The search covers 10 point defects in crystals that contain gallium. Change in volume per atom is calculated successively with PBE+D3(BJ) in VASP 6.6.1 until a value within 0.08 % of 0.94 % is found. The distance to the site's neighbours of each candidate is known from earlier calculations:

```
candidate    crystal structure                                                             defect  mean distance to neighbours (Å)
Ga2In2TeSe3               P3m1                                                           12.5% Ge                             2.63
GaInTe2                  P-6m2                                         Cl-doped, cell of 32 atoms                             2.67
GaIn3Se2S2                P3m1                                         Br-doped, cell of 32 atoms                             2.72
Ga2TeS                   P-6m2                   25% Zn, +1.5% biaxial strain in the (0001) plane                             2.55
GaIn3Se3S                 P3m1                 16.7% Sb, −1.5% biaxial strain in the (0001) plane                             2.75
GaInSe2                    R3m  I-doped, +2% biaxial strain in the (0001) plane, cell of 28 atoms                             2.86
Ga4SeS3                   P3m1                                         Br-doped, cell of 32 atoms                             2.69
Ga2In2Se3S                P3m1                                         Zn-doped, cell of 32 atoms                             2.45
Ga2Hg2TeSe3               P3m1                                                           12.5% Cd                             2.57
Ga4TeSe3                  P3m1                                         Br-doped, cell of 32 atoms                             2.67
```

Trend used for selection, valid for point defects in crystals that contain gallium: a larger distance to the site's neighbours usually goes with a larger change in volume per atom, according to earlier results. The first candidate is Br-doped Ga4TeSe3. Its change in volume per atom is −0.75 %. Too low. Next candidate with a larger distance to the site's neighbours: GaIn3Se3S with 16.7% Sb (2.75 Å), result 1.03 %. Linear estimate from the last two results: distance to the site's neighbours ≈ 2.75 Å. Nearest remaining candidate: Br-doped GaIn3Se2S2 (2.72 Å), result 0.96 %. This crystal is the one that was looked for.